The task is to find the biaxial strain in the (100) plane at which the strain normal to the plane of Ti2VCrC4 (C2/m) reaches 0.9 %, within 0.1 %. Calculations with r2SCAN in VASP 6.6.1 answer this. Calculations are available only at -1.6, -0.8, +0.8 and +1.6 %.

A first calculation at +0.8 % yields -0.5 %. A result that is too low calls for a change of setting. The change is chosen because a crystal that is stretched in a plane usually gets thinner across it. -0.8 % is taken next. It yields 0.5 %.

A straight line through the last two runs reaches the target at about -1.44 %. The nearest available setting is -1.6 %. It gives 0.9 %. The tolerance is met. The search took three runs in total.